**Locating a target substitution energy among point defects in crystals that contain aluminium**

The search is for a crystal among 12 point defects in crystals that contain aluminium whose substitution energy is 1.066 eV, within 0.200 eV. Candidates are calculated one at a time with PET-OMat-S in UPET.

The table below lists the distance to the site's neighbours of each candidate, taken from calculations made earlier.

| candidate | crystal structure | defect | mean distance to neighbours (Å) |
|---|---|---|---|
| Al4GaSbAs4 | R3m | Ge-doped, cell of 30 atoms | 2.453 |
| Al7As4P3 | C2 | Zn-doped, cell of 28 atoms | 2.435 |
| Ga3AlN4 | P3m1 | Ge-doped, cell of 32 atoms | 1.926 |
| TiAlCoAg | P4mm | Hf-doped, −3.6% biaxial strain in the (001) plane, cell of 32 atoms | 2.839 |
| Mn3AlIr4 | Im-3m | Ge-doped, cell of 32 atoms | 2.614 |
| Al5CuWMo | P4/mmm | Co-doped, cell of 32 atoms | 2.762 |
| Nb2AlC | P6_3/mmc | B-doped, cell of 32 atoms | 2.225 |
| LaYAl2O6 | R32 | Cd-doped, cell of 40 atoms | 2.202 |
| AlGa3As3P | Cm | Zn-doped, cell of 32 atoms | 2.438 |
| Sc7AlN8 | Cmmm | Mn-doped, cell of 32 atoms | 2.184 |
| CaAl2O4 | P2_1/m | Na-doped, cell of 28 atoms | 2.509 |
| Al7Cu | P2/m | Sn-doped, cell of 32 atoms | 2.952 |

Previous results for point defects in crystals that contain aluminium show distance to the site's neighbours and substitution energy mostly moving in opposite directions, those with a larger distance to the site's neighbours having a lower substitution energy. This guides the selection. The search starts with Zn-doped AlGa3As3P, which gives 0.776 eV. To raise the value, a crystal with a smaller distance to the site's neighbours is needed. Zn-doped Al7As4P3, with 2.435 Å, gives 1.053 eV. It is thus the crystal that was looked for.